Which biaxial strain in the (001) plane puts the minimum direct gap of KCl (rock salt) at 7.919 eV, within 0.008 eV? Calculations with G0W0@PBE in VASP 6.6.1 settle it. All structures had been relaxed with PBE before these runs. Runs are only available at -3.6, -2.4, -1.2 and 0 %.

First run at 0 %, result 7.867 eV. Since the starting run used an extreme setting and fell short, everything left lies on one side of it. −2.4 % is next and gives 7.965 eV. Drawing a straight line through the last two results gives about −1.3 %. At −1.2 %, the closest setting, the result is 7.922 eV. That meets the target of 7.919 eV within the tolerance, so no further runs are needed.